## Finding the pressure that gives AlBP2 (P-3m1) a chosen lattice parameter c

We want to know at which pressure the lattice parameter c of AlBP2 (P-3m1) reaches 12.3532 Å, within 0.0100 Å. We answer this with PBE+D3(BJ) calculations in VASP. Runs are available at 2, 4, 6 and 8 GPa and at no other settings.

A first calculation at 4 GPa returns 12.2759 Å.

The value obtained so far is too low. Since pressure usually shortens the lattice parameters, the next run uses 2 GPa, which gives 12.3531 Å.

That is within the tolerance, and the search stops here, after two runs in total.